Our aim was to locate the biaxial strain in the (001) plane at which TaCrN2 (P4/mmm) has a density of 10.345 g/cm³, allowing a deviation of 0.040 g/cm³, and we did this through a series of PBEsol calculations in SIESTA. The calculations could only be carried out at 0, +1.5, +3 and +4.5 %, so the answer has to be read from these settings.

The search opened with a run at +3 %, which gave 10.608 g/cm³.

The value obtained so far was too high, and since stretching a crystal usually lowers its density, the search moved to +4.5 %, which gave 10.352 g/cm³. Since this is within the tolerance, the search was complete.